# Tuning the pressure to reach a chosen lattice parameter c for CaMn2AsP (P3m1)

The exercise asked at which pressure the lattice parameter c of CaMn2AsP (P3m1) reached 6.727 Å, within 0.010 Å. Calculations with PBE in SIESTA 5.4.2 were used to answer it. Only 0, 2, 4 and 8 GPa were open to calculation, so the answer had to be chosen from among these values.

Starting at 0 GPa, we found 6.845 Å. The result so far was too high. Since pressure usually shortens the lattice parameters, the next run used 4 GPa, which gave 6.720 Å. The result was close enough to 6.727 Å, within the tolerance, and the search stopped here. Interpolating between the runs, exactly 6.727 Å would have been reached at about 3.78 GPa.